Calculations with TM in VASP 6.6.1, one candidate at a time, look for a minimum direct gap of 0.56 eV within 0.07 eV among 12 crystals that contain indium.

The formation energy of the candidates, from earlier calculations:

```
candidate  structure  formation energy (eV/atom)
LiInO2          R-3m                     -1.8561
MgZrInIr       F-43m                     -0.5131
In2Se2S           Cm                     -0.5354
ScIn2N3         Immm                     -0.5770
Sc2AlInN4       Cmmm                     -1.2032
In3SbP2        I-4m2                     -0.0769
InAgS2         I-42d                     -0.4000
Zn2InCuS4      I-42m                     -0.6163
ScIn5N6         P3m1                     -0.2644
LiInS2          R-3m                     -1.0275
In2O3            R3m                     -1.6364
LiInSe2         R-3m                     -0.8750
```

Earlier results for crystals that contain indium show that a higher formation energy mostly goes with a smaller minimum direct gap. This guides the choice of candidates.

First candidate: Sc2AlInN4, 1.00 eV. The value is above the target, so the next candidate has a higher formation energy. This is LiInSe2 (-0.8750 eV/atom), which gives 1.30 eV. For LiInSe2 the value went the wrong way, so formation energy is not the only factor. Continuing. Next comes ScIn5N6, chosen for its higher formation energy of -0.2644 eV/atom because the last result was too high, and it yields 0.26 eV. Linear estimate: formation energy of about -0.4405 eV/atom. Closest remaining candidate InAgS2 (-0.4000 eV/atom) gives 0.54 eV. Match found after four runs: this crystal meets 0.56 eV within tolerance.